## Search over pressure for a chosen density in Li3Sb (P6_3/mmc)

The density of Li3Sb (P6_3/mmc) is to be brought to 3.11 g/cm³, within 0.03 g/cm³, by adjusting the pressure. Each setting is calculated with PBEsol using GPAW. Calculations are available only at the following settings: 0, 1.5, 3 and 4.5 GPa.

At 0 GPa, the first run yields 3.05 g/cm³. As the result to date is too low, and because pressure raises the density, the search moves to 3 GPa. This gives 3.32 g/cm³. The results at 0 GPa and 3 GPa lie on either side of the target. A run at 1.5 GPa, between them, gives 3.19 g/cm³. Neither 0 GPa nor 1.5 GPa, which are neighbouring settings, gives a result within the tolerance, although the target of 3.11 g/cm³ lies between their values. The better of the pair is 0 GPa, giving 3.05 g/cm³. Interpolating linearly, the target would be met at about 0.6 GPa.

The table below lists every run described above, in the order in which it was carried out.

```
pressure (GPa)  density (g/cm³)
0                          3.05
3                          3.32
1.5                        3.19
```